This memo records a search for the biaxial strain in the (0001) plane at which NiCu3Pt2 (P-3m1) has a density of states near the Fermi level of 0.79 states/eV per atom, within 0.01 states/eV per atom, using PBEsol in SIESTA. Before these calculations, all structures had been relaxed with PBE. Runs are available only at the following settings: -2, -1, 0, +1 and +2 %.

The search starts at 0 %, which gives 0.85 states/eV per atom. This is above the target. One run does not show which direction to go, so a second run is made at +1 %. It gives 0.87 states/eV per atom. By a linear estimate, the target lies at about -3.0 %. Running at the nearest available setting, -2 %, gives 0.79 states/eV per atom. Result accepted: 0.79 states/eV per atom at -2 %. This meets the target after three runs.